Using rev-vdW-DF2 in CP2K, we calculate the electron affinity of 9 films with (100) faces one at a time until we find one at 1.7 eV, within 0.1 eV. Before these calculations, the structures had already been relaxed with PBE. Below are the values of band gap for all candidates, as obtained in earlier calculations.

| candidate | crystal structure | film | band gap (eV) |
|---|---|---|---|
| TlBiSeS(100) | C2/m | 22.6 Å | 0.629 |
| Al2InP3(100) | Cmc2_1 | 12.0 Å | 1.805 |
| YSc4N5(100) | C2/m | 18.8 Å | 0.276 |
| Si2Ge3Sn(100) | Pmn2_1 | 4.1 Å, H-capped | 1.948 |
| Al2In3Sb3As2(100) | Imm2 | 4.4 Å | 0.984 |
| Si2Ge2SnC(100) | Imm2 | 3.8 Å | 0.854 |
| Sr2ZrSnO6(100) | P4/mbm | 5.8 Å | 2.604 |
| BaClF(100) | P4/nmm | 8.9 Å | 4.888 |
| Al2O3(100) | C2/m | 11.6 Å | 4.355 |

Among films with (100) faces, a larger band gap has mostly gone together with a smaller electron affinity in earlier results. That trend helps decide which candidate to try next.

Our first calculation was for YSc4N5(100). Its electron affinity is 3.8 eV.

Since the value is too high, we picked BaClF(100), which has a larger band gap of 4.888 eV. The result is 1.7 eV.

This is within the tolerance, so this crystal is the one sought.